Choice of the biaxial strain in the (0001) plane for a wanted density in MnRuAs (P-62m)

The biaxial strain in the (0001) plane is sought at which the density of MnRuAs (P-62m) reaches 8.632 g/cm³, within 0.010 g/cm³. This is answered by calculations with PBE in the unnamed plane-wave code. Only the settings -3, -2, -1 and 0 % are available for runs.

At −3 %, a first value of 8.887 g/cm³ is obtained.

−2 % is chosen next. The reason is that the current value is too high and stretching a crystal usually lowers its density. The run at −2 % gives 8.803 g/cm³.

From a linear estimate, the target is expected near 0.0 %. So 0 % is used, as the closest setting. The result is 8.635 g/cm³.

With this, the tolerance is met after three runs. No further runs are made.

The following table shows all runs described so far. Earlier runs are placed first.

| strain (%) | density (g/cm³) |
|---|---|
| −3 | 8.887 |
| −2 | 8.803 |
| 0 | 8.635 |